### Search for a target volume per atom among crystals with the rock-salt structure

Calculations with AM05 in VASP are used to find, among 12 crystals with the rock-salt structure, one whose volume per atom equals 23.4 Å³ within 0.7 Å³. One candidate is calculated at a time.

For every candidate, the mean atomic mass is available in advance, as shown here.

```
candidate,mean atomic mass (u)
HfN,96.25
NiC,35.35
AlN,20.49
FeTe,91.72
NbC,52.46
GaTe,98.66
SrS,59.84
MoC,53.98
SrO,51.81
NaI,74.95
SnAs,96.82
LaS,85.48
```

Among crystals with the rock-salt structure, a higher mean atomic mass has mostly gone with a larger volume per atom in earlier results, and the search uses this as a guide.

1. The first candidate is FeTe, with a volume per atom of 18.8 Å³.
2. Since the result is below target, GaTe is chosen for its higher mean atomic mass of 98.66 u. It gives 24.4 Å³.
3. The straight line through the two most recent results reaches the target at a mean atomic mass of about 97.42 u. SnAs, whose mean atomic mass of 96.82 u is nearest, yields 23.3 Å³.

This crystal is the one that was sought, and the search ends here.